We search for the strain along [001] under uniaxial stress that brings the mean nearest-neighbour distance of WMo3 (Pmma) to 2.7302 Å, within 0.0010 Å, using PET-MAD-S 1.6 calculations in UPET 0.3.1. Calculations are available only at 0, +1.2, +2.4 and +3.6 %.

The first run, at 0 %, gives 2.7374 Å. With the value of the first run too high at the extreme setting, the search can proceed in one direction only. It continues with +2.4 %, giving 2.7217 Å. By linear estimate from the last two runs, the target lies at about +1.1 %. The run at +1.2 %, the nearest setting available, gives 2.7308 Å. The result meets the target of 2.7302 Å within tolerance, so the search stops here, after three runs.